In this exercise we look among 12 crystals of two elements for one with a minimum direct gap of 2.20 eV, within 0.20 eV. The minimum direct gap is calculated for one candidate at a time with MS2 in GPAW 26.7.0. Before these calculations, all structures were relaxed with a different method, PBEsol. The following table shows the known mean atomic mass of all candidates.

```
candidate	mean atomic mass (u)
CeO2 (fluorite)	57
SiGe (P-3m1)	50
BN (wurtzite)	12
AlSb (wurtzite)	74
BaF2 (fluorite)	58
AlP (wurtzite)	29
AlAs (wurtzite)	51
GeS2 (I-42d)	46
NaF (rock salt)	21
MgS (P6_3mc)	28
Cs3Bi (Fm-3m)	152
AlN (wurtzite)	20
```

Since earlier results for crystals of two elements show that those with a higher mean atomic mass mostly have a smaller minimum direct gap, we let the mean atomic mass guide our choice. The first candidate is MgS, and the calculation gives 4.18 eV. Because the value is above the target, we look for a higher mean atomic mass and take CeO2 (57 u). Its result is 2.29 eV. With this result the search is over, because this crystal is the one being sought.